Which of 15 crystals that contain sulfur has a volume per atom of 14.11 Å³, within 0.40 Å³? To answer this, the volume per atom is calculated for one candidate at a time with PBE in VASP. Known values of mean atomic mass for the candidates are as follows.

```
candidate            mean atomic mass (u)
AgSbS2 (C2/c)                       73.44
Ba2ZrVS6 (P-3m1)                    60.92
BaZrAl2S6 (I-42m)                   47.49
Nb2WSnS8 (C2/m)                     62.07
HfReTe2S2 (Imm2)                   114.00
TmCoS3 (Pnma)                       64.81
FeS2 (Pa-3)                         39.99
Sm3AlNiS7 (P6_3)                    63.43
MnCu2SiS4 (Pmn2_1)                  42.29
Zn5Hg3S8 (P3m1)                     74.07
Cd4Hg2Se3S3 (P-3m1)                 98.66
ZrWS8 (P422)                        53.15
Cd2SeS (Ima2)                       83.96
TiPbSO2 (P4/mmm)                    63.83
CaSO3 (Pnma)                        24.03
```

Previous work on crystals that contain sulfur shows that a higher mean atomic mass usually goes with a larger volume per atom. Within crystals that contain sulfur, this serves as a guide when choosing which candidate to calculate.

For Nb2WSnS8, the first candidate, the volume per atom comes out at 21.86 Å³. Since the result exceeds the target, CaSO3 is chosen next for its lower mean atomic mass of 24.03 u. Its value is 14.34 Å³. This is the crystal sought, as its value is close enough to 14.11 Å³.